I need the pressure at which Y2GaInO6 (P-6m2) has a mean nearest-neighbour distance of 2.0420 Å, with a tolerance of 0.0030 Å. To find it I ran PBEsol calculations in Quantum ESPRESSO at several settings. For this check, calculations are possible at 0, 4, 8, 12 and 16 GPa only, and I cannot add intermediate settings.

A first calculation at 0 GPa yields 2.0568 Å. The value so far is too high. Since pressure usually brings the atoms closer together, I moved to 4 GPa, which gave 2.0417 Å. The result is within tolerance of the target, so no further runs are needed. Total: two runs. An interpolation between the runs puts the exact value of 2.0420 Å at about 3.92 GPa.